Which thickness of a film with (11-20) faces brings CdCN2 (R-3m) to the wanted band gap?

This report tracks a search: we vary the thickness of a film with (11-20) faces for CdCN2 (R-3m) until its band gap reaches 2.135 eV within 0.004 eV, calculating with GAM in VASP. The crystal structures come from an earlier relaxation with HSE06. At present the workflow accepts just the settings 5.3, 8.8, 12.3 and 15.9 Å.

The first result is 2.080 eV, at 5.3 Å.

Because the first run starts at the end of the available range and falls short of the target, the search continues only on the remaining side. Setting 8.8 Å follows and yields 2.136 eV.

This falls within the tolerance, which completes the search in two runs.